At which pressure does the volume per atom of Si2N2O (Cmc2_1) reach 11.09 Å³, within 0.09 Å³? This section answers the question with LDA calculations in SIESTA 5.4.2. You may choose only among 0, 4, 8 and 16 GPa, since no other settings can be run.

As a starting point, we take 0 GPa. The result is 11.55 Å³. We know that pressure lowers the volume per atom. With the current value too high, this points to 8 GPa as the next setting, which gives 10.61 Å³. A linear estimate from the last two runs puts the target near 3.9 GPa. The nearest setting we can use is 4 GPa. It gives 11.07 Å³. This is within the tolerance, so the search ends after three runs.

The following table shows each of the runs described above, in chronological order.

| pressure (GPa) | volume per atom (Å³) |
|---|---|
| 0 | 11.55 |
| 8 | 10.61 |
| 4 | 11.07 |